Tuning the lattice parameter b of YScGa4N6 (Cm) by share of Ga replaced by Zn

Problem: for YScGa4N6 (Cm), which share of Ga replaced by Zn brings the lattice parameter b to 10.141 Å within 0.003 Å? Each trial is a SevenNet-l3i5 calculation in SevenNet. We may compute the crystal at 0, 8.33, 12.5 and 25 % and at no other setting.

At 8.33 %, the first run gives 10.130 Å. One run below the target fixes no direction, so a second is made at 25 %, giving 10.179 Å. By a straight line through the last two runs, the target lies at about 12.1 %. Running 12.5 %, the closest available, yields 10.140 Å. Close enough to 10.141 Å, within the tolerance. Done.

The following table summarizes every run described above, in order.

\begin{tabular}{lr}
\hline
share replaced (\%) & b (Å) \\
\hline
8.33 & 10.130 \\
25 & 10.179 \\
12.5 & 10.140 \\
\hline
\end{tabular}